Here the aim is to find, among 10 crystals of the CsCl type, one with a Sommerfeld coefficient of 1.594 mJ/(K²·mol of atoms), within 0.200 mJ/(K²·mol of atoms). The calculations use PBEsol+DMFT in w2dynamics 1.1.5 on the bands of Quantum ESPRESSO 7.5 and cover one candidate at a time. All structures had first been relaxed with PBEsol. The calculations assume a paramagnet at 600 K. For each candidate, the quasiparticle mass enhancement is already known from earlier calculations. The following table gives these values.

\begin{tabular}{lr}
\hline
candidate & mass enhancement \\
\hline
GaCo & 1.49 \\
NbMo & 1.09 \\
TaMo & 1.06 \\
FeSn & 1.93 \\
WMo & 1.06 \\
TiCo & 1.60 \\
GaNi & 1.19 \\
MnAl & 4.32 \\
AgRu & 1.45 \\
AlFe & 1.71 \\
\hline
\end{tabular}

The choice is guided by earlier results. For crystals of the CsCl type, those with a larger quasiparticle mass enhancement mostly show a larger Sommerfeld coefficient.

The first calculation is for AgRu. Its Sommerfeld coefficient is 4.644 mJ/(K²·mol of atoms).

This lies above the target. A crystal with a smaller quasiparticle mass enhancement is tried next: TaMo, at 1.06. The result is 1.372 mJ/(K²·mol of atoms).

On a straight line through the last two points, the target lies at a quasiparticle mass enhancement of about 1.09. NbMo, with 1.09, is nearest among those left. Its result is 1.477 mJ/(K²·mol of atoms).

This is the crystal that was looked for. The search ends here.